**Finding the biaxial strain in the (001) plane at which ZrAs (rock salt) reaches a target volume per atom**

The aim is the biaxial strain in the (001) plane that brings the volume per atom of ZrAs (rock salt) to 20.39 Å³, within 0.03 Å³. Calculations with PBE in GPAW 26.7.0 answer this. The accessible settings are limited to 0, +0.5, +1 and +1.5 %.

Starting at +1.5 %, the result is 20.90 Å³. As stretching a crystal usually gives it more volume and the result so far is too high, the search moves to +0.5 %, giving 20.54 Å³. From a straight line through the last two results, the target lies at about +0.08 %. We run at 0 %, the nearest setting available, and obtain 20.37 Å³. The result matches the target of 20.39 Å³ within tolerance, and no further runs are needed.

Below, each run is listed in the order in which it was carried out.

| strain (%) | volume per atom (Å³) |
|---|---|
| 1.5 | 20.90 |
| 0.5 | 20.54 |
| 0 | 20.37 |